### Searching crystals that contain phosphorus for a given shear modulus

The task is to find, among 13 crystals that contain phosphorus, one whose shear modulus is 29.68 GPa to within 0.90 GPa. Each candidate is calculated separately with PBE+D3(BJ) in CP2K. Earlier calculations give the formation energy of each candidate, as listed in the table below.

| candidate | structure | formation energy (eV/atom) |
|---|---|---|
| Al4SbAs2P | Pm | -0.367 |
| In3AsP2 | P3m1 | -0.206 |
| Ga4SbPN2 | I-42m | -0.038 |
| GaInSbP | Pmm2 | -0.122 |
| Al3As2P | I-4m2 | -0.492 |
| In4SbP3 | P-43m | -0.100 |
| GaP | zinc blende | -0.451 |
| GaAlP2 | R3m | -0.525 |
| Al3As2P | P3m1 | -0.475 |
| Al3AsP2 | P3m1 | -0.556 |
| Al2PN | P-4m2 | -0.782 |
| Al3Ga3Sb3As2P | P31m | -0.226 |
| Sn4As3P | Pm-3m | -0.075 |

For crystals that contain phosphorus, earlier results show that formation energy and shear modulus mostly move in opposite directions: a higher formation energy usually means a lower shear modulus. The choice follows from this.

The search starts with In4SbP3, which gives 26.52 GPa. Too low. A lower formation energy should help, so the next candidate is In3AsP2, with a formation energy of -0.206 eV/atom. It gives 28.92 GPa. Its value matches the target of 29.68 GPa within the tolerance, and the search stops after two runs.